## Finding the biaxial strain in the (0001) plane at which Al2O3 (R-3c) reaches a target band gap

The question here is the biaxial strain in the (0001) plane at which the band gap of Al2O3 (R-3c) comes to 5.93 eV, within 0.03 eV. It is answered by calculations with PBEsol in GPAW. Calculations can be done at -0.75, 0, +0.75 and +1.5 % and at no other setting.

Starting at −0.75 %, the result is 6.07 eV. A value that is too high at the outermost setting leaves a single direction open. The search therefore continues with +0.75 % and obtains 5.69 eV.

A linear estimate from the last two runs puts the target at about −0.20 %. The nearest available setting, 0 %, gives 5.91 eV. This is within the tolerance, and the search ends.